**Finding the pressure that gives NbRu3O8 (Cmmm) a chosen density**

The aim is to find the pressure at which NbRu3O8 (Cmmm) has a density of 6.718 g/cm³, within 0.008 g/cm³. The runs use PET-OMat-S in UPET. Runs can be made at 0, 2, 4 and 6 GPa only.

The search starts at 0 GPa. This gives 6.561 g/cm³. The result so far was too low. Since pressure raises the density, the next run used 4 GPa. It gave 6.666 g/cm³. A linear estimate from the last two runs puts the target near 6.0 GPa. The closest setting is 6 GPa, which gives 6.716 g/cm³. The result lies within the tolerance. No further runs were needed.